This section determines which biaxial strain in the (001) plane brings the mean nearest-neighbour distance of GaInSbP (Pmm2) to 2.5279 Å within 0.0010 Å, using PBE+D3(BJ) in GPAW. Calculations are available only at -1, 0, +1 and +2 %.

At +1 %, the starting point, the value is 2.5376 Å. It is known that stretching a crystal usually moves its atoms apart. Given a result that is too high, the search continued with -1 %, which gave 2.5180 Å. A straight line through the last two runs reaches the target at about 0.0 %. The nearest available setting is 0 %, which gives 2.5277 Å. This meets the target 2.5279 Å within the tolerance, and no further run is needed.